### Search for a target transverse speed of sound among crystals with the rock-salt structure

This section searches 10 crystals with the rock-salt structure for a crystal with a transverse speed of sound of 2.901 km/s, allowing a deviation of 0.090 km/s. Calculations with PET-OMat-S in UPET are carried out for one candidate after another.

The mean atomic mass of each candidate is already known and is listed in the table below.

| candidate | mean atomic mass (u) |
|---|---|
| NbC | 52 |
| NiH | 30 |
| GeSb | 97 |
| ZrAs | 83 |
| SnSb | 120 |
| HgTe | 164 |
| CdTe | 120 |
| TbN | 86 |
| PbBi | 208 |
| ZnTe | 96 |

In earlier results for crystals with the rock-salt structure, those with a higher mean atomic mass mostly had a lower transverse speed of sound. The search relies on this trend when choosing candidates.

Starting with TbN, the search obtains a transverse speed of sound of 3.558 km/s. Since the result is above the target, a crystal with a higher mean atomic mass is chosen next. This is CdTe, whose mean atomic mass is 120 u, and its result is 1.716 km/s. From the last two results, a linear estimate puts the target at a mean atomic mass of about 98 u. The best match among the remaining candidates is GeSb, with 97 u. It gives 1.726 km/s. This is too low, so the next candidate should have a lower mean atomic mass: ZnTe, with 96 u. It gives 2.024 km/s. The interval from 86 u to 96 u is where, according to the results and the guiding rule, the mean atomic mass of the wanted crystal should lie. None of the candidates not yet computed falls inside it, and the search therefore ended without a result. Its closest approach was TbN, at 3.558 km/s.